## Exercise: finding a target mean nearest-neighbour distance among crystals of space group P2_1/m

Among 11 crystals of space group P2_1/m, which one has a mean nearest-neighbour distance of 2.88 Å, to within 0.04 Å? Each candidate is calculated in turn with PBE, using VASP. The following table gives the known mean atomic mass for each candidate.

<table>
<tr><th>candidate</th><th>mean atomic mass (u)</th></tr>
<tr><td>MnCoB2</td><td>34</td></tr>
<tr><td>ZrTiO4</td><td>34</td></tr>
<tr><td>SnPb2S3</td><td>105</td></tr>
<tr><td>MgSn2O3</td><td>52</td></tr>
<tr><td>GeSn2P4</td><td>62</td></tr>
<tr><td>GeSn2N4</td><td>52</td></tr>
<tr><td>Ag2CO3</td><td>46</td></tr>
<tr><td>KPH2</td><td>18</td></tr>
<tr><td>In2AsP</td><td>84</td></tr>
<tr><td>Pb2SeS</td><td>131</td></tr>
<tr><td>GeSn2As4</td><td>87</td></tr>
</table>

For crystals of space group P2_1/m, previous calculations suggest that the mean atomic mass and the mean nearest-neighbour distance tend to rise together. We choose the next candidate on that basis.

For GeSn2N4, the first candidate, the calculated mean nearest-neighbour distance is 1.95 Å.

This is too low, so the next candidate should have a higher mean atomic mass: Pb2SeS, with 131 u. It gives 3.03 Å.

The result is above the target, so we move to a crystal with a lower mean atomic mass. We choose GeSn2As4 (87 u), which gives 2.58 Å.

The last two results, joined by a straight line, point to a mean atomic mass near 116 u. We therefore try SnPb2S3 (105 u), the nearest remaining candidate, and obtain 2.87 Å.

As this falls within the tolerance, the search ends with this crystal, after four runs in total.